### Computational screening of crystals of space group R3m by Debye temperature

One at a time, 14 crystals of space group R3m are calculated with GFN1-xTB in tblite 0.8.0 until one gives a Debye temperature of 221 K within 9 K.

Earlier calculations give the volume per atom of each candidate, as listed below.

| candidate | volume per atom (Å³) |
|---|---|
| GaAlP2 | 21.9 |
| Ga5SbAs3P | 24.7 |
| Al3In2As3P2 | 23.3 |
| AlGa4As4N | 21.3 |
| AlIn4P5 | 25.4 |
| Al5As3P2 | 21.5 |
| Si3Ge5Sn2 | 25.1 |
| Si7Ge3 | 22.6 |
| AlGa3SbAs3 | 24.6 |
| B4SbAs2P | 13.6 |
| GaInP2 | 24.1 |
| Si6GeSn | 23.2 |
| Al3GaSbAs3 | 23.2 |
| In5As2P3 | 27.1 |

Earlier results for crystals of space group R3m indicate that those with a larger volume per atom mostly have a lower Debye temperature, which is used to guide the search.

Starting with AlGa4As4N yields 288 K. Since the value is too high, Si6GeSn is tried next, having a larger volume per atom of 23.2 Å³. It yields 395 K. For Si6GeSn, the value departs from the target despite the guidance from volume per atom. Other factors evidently matter, and the search goes on. A larger volume per atom is needed, and In5As2P3 (27.1 Å³) is calculated next, returning 220 K. With this, the crystal sought is found after three runs.